We look for a crystal with a mean nearest-neighbour distance of 2.5709 Å, within 0.0400 Å, among 11 crystals of space group C2/m. Each candidate is calculated separately with MACE-MPA-0, using MACE.

Each candidate's mean atomic mass, which is already available, is given in the table below.

| candidate | mean atomic mass (u) |
|---|---|
| Zr2Ti3N5 | 39.61 |
| AuPd3Sn4 | 123.88 |
| TlBiSeS | 131.10 |
| FeNi2Pt | 92.08 |
| NbCuO3 | 40.89 |
| Hg2Pb3Se5 | 141.76 |
| Ge3PbTe2Se2 | 104.78 |
| Cd2Sn3O8 | 54.53 |
| CoNiRuGe6 | 72.72 |
| Ta2W3 | 182.68 |
| Ga2O3 | 37.49 |

In earlier results for crystals of space group C2/m, candidates with a higher mean atomic mass have mostly had a larger mean nearest-neighbour distance. This is used here to narrow the choice.

The first calculation, for NbCuO3, yields a mean nearest-neighbour distance of 1.8877 Å. Since the last result is too low, AuPd3Sn4 is chosen next for its higher mean atomic mass of 123.88 u. The calculation gives 2.7652 Å. Joining the last two results with a straight line points to a mean atomic mass of about 105.50 u. Among those still untried, Ge3PbTe2Se2 (104.78 u) is nearest, and its result is 2.8785 Å. Against the rule of thumb, Ge3PbTe2Se2 gave a value further from the target. The mean atomic mass alone does not decide the outcome, and the search goes on. Since the last result is too high, CoNiRuGe6 is chosen next for its lower mean atomic mass of 72.72 u. The calculation gives 2.4760 Å. A straight line through the last two results puts the target at a mean atomic mass of about 80.28 u. Of the candidates left, FeNi2Pt (92.08 u) comes nearest, and it gave 2.5485 Å. The value of 2.5485 Å for FeNi2Pt satisfies the target of 2.5709 Å, and the search is complete after five runs.